Finding the thickness of a film with (0001) faces at which SiO2 (P3_121) has a desired band gap

Calculations with PBEsol in Quantum ESPRESSO 7.5 were used to locate the thickness of a film with (0001) faces at which the band gap of SiO2 (P3_121) came to 3.743 eV, within 0.008 eV. Only the settings 7.3, 9.1, 10.9 and 12.7 Å were available for the calculations.

The search began at 9.1 Å, which gave 3.708 eV.

The first value was too low. To find the direction of change, a run at 10.9 Å was added, yielding 3.745 eV.

This met the target of 3.743 eV within the tolerance, completing the search after two runs.